Target for MoP (WC type): a Fermi velocity of 6.616 ×10⁵ m/s, within 0.060 ×10⁵ m/s. I vary the biaxial strain in the (0001) plane and calculate each setting with PBE in Quantum ESPRESSO. The settings available to me are -2.4, -1.2, 0, +1.2 and +2.4 %, and no others.

I start at +2.4 %, which gives 5.294 ×10⁵ m/s. With the first run at an end of the range and its value too low, only settings on one side remain. I tried +1.2 % and got 5.661 ×10⁵ m/s. Drawing a straight line through the last two results, I expect the target near -1.9 %. I run the closest setting, -2.4 %, and get 6.585 ×10⁵ m/s. Close enough to 6.616 ×10⁵ m/s. I stop the search after three runs.